**How to search crystals that contain lithium for a target effective electron mass**

We have 8 crystals that contain lithium, and we want to find one with an effective electron mass of 0.555 mₑ, within 0.020 mₑ. The effective electron mass is calculated with LDA in Quantum ESPRESSO, one candidate at a time. These calculations did not relax the structures themselves. The structures had already been relaxed with PBEsol. Here are the candidates together with their band gaps, taken from earlier calculations.

```
candidate          band gap (eV)
Li3Al2GaO6 (C2/m)          5.196
LiSiBS4 (I-4)              2.848
LiBC (P6_3/mmc)            0.791
Li2TaSbO6 (R3)             3.088
Cs2LiYCl6 (Fm-3m)          4.745
Li9PN2 (R-3m)              0.971
LiF (rock salt)            9.033
Li3AlGa2O6 (C2/m)          4.485
```

Let us use what is already known about crystals that contain lithium. For these crystals, earlier results show that a larger band gap mostly comes with a larger effective electron mass, and this helps us decide which candidate to try.

We begin the search with Li3AlGa2O6. The result is 0.469 mₑ. Since the value is too low, a crystal with a larger band gap is chosen next. This is Li3Al2GaO6, with 5.196 eV, and it gives 0.543 mₑ. This lies close enough to 0.555 mₑ, so the search ends with this crystal after two runs.